Sought: the thickness of a film with (11-20) faces that brings the mean nearest-neighbour distance of HfTaN2 (P-6m2) to 2.1238 Å, within 0.0040 Å. Each run uses PET-MAD-S 1.6 in UPET 0.3.1. The choice is limited to 4.5, 6, 7.5 and 9 Å, since calculations are possible at these settings and at no others.

The search begins at 9 Å, with a result of 2.1414 Å.

The opening run, at the extreme setting, gave a value above the target. That leaves settings on a single side, and 7.5 Å came next, with a result of 2.1265 Å.

This is within the tolerance. The search is complete after two runs.